The target is a volume per atom of 13.511 Å³ for HfNbPb2O6 (P4/mmm), with a tolerance of 0.030 Å³. We vary the biaxial strain in the (001) plane and calculate each setting with PBEsol in VASP. Only the settings -1.5, -0.75, 0, +0.75 and +1.5 % can be computed, and the search is restricted to these values.

A first run at -0.75 % yields 13.383 Å³.

The result so far is too low, and stretching a crystal usually gives it more volume. On that basis the search continues with +0.75 %, which returns 13.657 Å³.

A linear estimate from the last two runs puts the target near -0.05 %. We run at 0 %, the closest setting available, and get 13.521 Å³.

This is within the tolerance, so the search ends here.

For reference, every run is collected in the following table in the order it was carried out.

```
strain (%)  volume per atom (Å³)
-0.75                     13.383
0.75                      13.657
0                         13.521
```